The aim here is to find the biaxial strain in the (0001) plane at which the volume per atom of La2SO2 (P-3m1) reaches 20.238 Å³, to within 0.050 Å³. This was done with calculations using optB86b-vdW in VASP 6.6.1. Because the available runs cover just 0, +1.5, +3 and +4.5 %, the question can only be answered to the resolution of these settings.

The search began with a run at 0 %, giving 19.567 Å³. It is known that stretching a crystal usually gives it more volume. As the result up to this point was too low, this pointed towards +1.5 %, which gave 19.892 Å³.

The last two runs, joined by a straight line, point to about +3.1 %. At +3 %, the closest setting to that, the value is 20.210 Å³. Since this is within the tolerance, the search stopped at this point, having taken three runs.